The target is a transverse speed of sound of 3.95 km/s, within 0.10 km/s. The candidates are 11 crystals of four elements. Each is calculated in turn with PET-OMat-S+D3(BJ) in UPET 0.3.1. The volumes per atom below are taken from earlier calculations, one per candidate.

```
candidate           volume per atom (Å³)
LuY2Ni3Sb3 (P3m1)                 20.249
Zn3HgSeS3 (R3m)                   21.720
Bi3SbTe5Se (Cm)                   32.436
Al2In3SbP4 (Cm)                   24.728
Al2InSbAs2 (I-4m2)                26.678
Mg3Zn5Te2Se6 (P1)                 25.311
BeCd2Te2Se (P3m1)                 28.077
Zn4TeSe2S (P-42m)                 23.159
Rb2Au2ICl5 (P1)                   31.080
Al2Ga2BP5 (R3m)                   18.439
ZrHfSi2S2 (Imma)                  16.351
```

The choice rests on earlier results for crystals of four elements. There, a larger volume per atom mostly comes with a lower transverse speed of sound.

The first calculation is for Zn3HgSeS3. It yields 2.16 km/s. This is too low. So a crystal with a smaller volume per atom comes next. That is Al2Ga2BP5, with a volume per atom of 18.439 Å³. It gives 4.01 km/s. The result meets 3.95 km/s. So this crystal is the answer.